Search among crystals that contain aluminium for a target minimum direct gap

Which of 11 crystals that contain aluminium has a minimum direct gap of 3.06 eV, within 0.10 eV? The minimum direct gap is calculated one candidate at a time with LDA in VASP.

For each candidate, the mean nearest-neighbour distance from earlier calculations is shown in the table.

| candidate | structure | mean nearest-neighbour distance (Å) |
|---|---|---|
| Al2InBP4 | Pm | 2.1875 |
| AlGaIn2O6 | R3 | 1.9604 |
| Sc3AlInN5 | R3m | 2.1814 |
| Al3Ga3WO12 | R3 | 1.8804 |
| LuScAl2O6 | I-42m | 1.9132 |
| AlGaIn2N4 | P-4m2 | 1.9790 |
| AlN | wurtzite | 1.8800 |
| AlGaSbP | P3m1 | 2.4217 |
| Al2InSb3 | I-4m2 | 2.6812 |
| Lu2ScAlO6 | P-6m2 | 1.9757 |
| LaAlO3 | P3m1 | 2.0417 |

Earlier results for crystals that contain aluminium show that those with a larger mean nearest-neighbour distance mostly have a smaller minimum direct gap. This guides the choice.

The first candidate is LaAlO3. Its minimum direct gap comes out at 2.79 eV.

The result falls short of the target. We move to AlGaIn2N4, with a smaller mean nearest-neighbour distance of 1.9790 Å, and get 0.83 eV.

Contrary to the rule of thumb, the result for AlGaIn2N4 moved away from the target. The mean nearest-neighbour distance is not the only factor here. We go on. To bring the value up, a crystal with a smaller mean nearest-neighbour distance is chosen. This is AlN (1.8800 Å), which gives 4.37 eV.

Drawing a straight line through the last two results gives a mean nearest-neighbour distance near 1.9166 Å. Next is LuScAl2O6, with 1.9132 Å. It gives 2.95 eV.

The value is below the target, so we pick a smaller mean nearest-neighbour distance. Al3Ga3WO12 has 1.8804 Å and gives 3.15 eV.

This is the crystal sought. The search ends after five runs.